# Searching among crystals of the CsCl type that contain tungsten for a crystal with a target lattice parameter a

The task is to find, among 9 crystals of the CsCl type that contain tungsten, one with a lattice parameter a of 3.13 Å ± 0.01 Å. Candidates are calculated one after another with PBE in VASP 6.6.1.

The mean atomic mass of each candidate is already known and is listed below.

| candidate | mean atomic mass (u) |
|---|---|
| GaW | 127 |
| WO | 100 |
| MgW | 104 |
| WC | 98 |
| TlW | 194 |
| WSi | 106 |
| WGe | 128 |
| LiW | 95 |
| CuW | 124 |

Among crystals of the CsCl type that contain tungsten, a higher mean atomic mass has mostly gone together with a larger lattice parameter a in earlier results. The search uses this as a guide.

1. Candidate 1 is CuW, giving 3.04 Å.
2. The value is too low, so the search turns to a higher mean atomic mass: WGe, at 128 u, gives 3.14 Å.

That is within the tolerance, so this is the crystal the search was meant to find.